The strain along [100] under uniaxial stress required for a chosen volume per atom in SrLi2SnS4 (I-42m)

In this exercise, the strain along [100] under uniaxial stress is varied until the volume per atom of SrLi2SnS4 (I-42m) equals 22.610 Å³ within 0.010 Å³. The values are calculated with CHGNet 0.3.0 using the chgnet package. The admissible settings for a run are -1.2, 0, +1.2 and +2.4 %. No other values can be treated.

We begin at 0 %, which yields 22.586 Å³. As the value found so far is too low and stretching a crystal usually gives it more volume, the search continues with +2.4 %. The result at this setting is 22.720 Å³. The target lies between the results at 0 % and +2.4 %. We therefore try +1.2 %, which lies between them, and obtain 22.647 Å³. No available setting meets the target of 22.610 Å³. It lies between the results for the neighbouring settings 0 % and +1.2 %, but both fall outside the tolerance. The nearest result is that for 0 %, namely 22.586 Å³, and linear interpolation places the target at about +0.5 %.